## Searching among crystals of space group P6_3/mmc for a set value of mean nearest-neighbour distance

Among 13 crystals of space group P6_3/mmc, which one has a mean nearest-neighbour distance of 2.789 Å? The tolerance is 0.050 Å. Candidates are calculated one after another with PBEsol in VASP.

Each candidate's mean atomic mass is already known. The table below shows these values.

| candidate | mean atomic mass (u) |
|---|---|
| YGaAu | 118.53 |
| Hf4AlN3 | 97.87 |
| LiYO2 | 31.96 |
| GaInSe3 | 84.29 |
| HfZn3 | 93.66 |
| LiNbO2 | 32.96 |
| Na3Bi | 69.49 |
| MgS2 | 29.48 |
| Cs3AuTe | 144.66 |
| Hf2AlC | 98.99 |
| Ta2Al3C4 | 54.54 |
| SnO2 | 50.24 |
| CuSiB | 34.15 |

Among crystals of space group P6_3/mmc, a higher mean atomic mass mostly goes with a larger mean nearest-neighbour distance. The search uses this rule to choose the next candidate. Candidate one is MgS2. Its calculated mean nearest-neighbour distance is 2.253 Å. The target is higher than this result. A candidate with a higher mean atomic mass is therefore chosen. Ta2Al3C4, at 54.54 u, gives 2.049 Å. Ta2Al3C4 does not follow the rule of thumb. Its result lies further from the target, so other factors besides mean atomic mass matter. Since the result is too low, we choose Hf2AlC, whose mean atomic mass of 98.99 u is higher. The calculation gives 2.432 Å. From a linear estimate through the last two points, the target lies at a mean atomic mass of about 140.42 u. Cs3AuTe, at 144.66 u, comes closest and returns 3.668 Å. A straight line through the last two results puts the target at a mean atomic mass of about 112.18 u. Of the crystals left, YGaAu comes nearest with 118.53 u, and it gives 2.760 Å. The tolerance is met by this crystal. The search took five runs in total.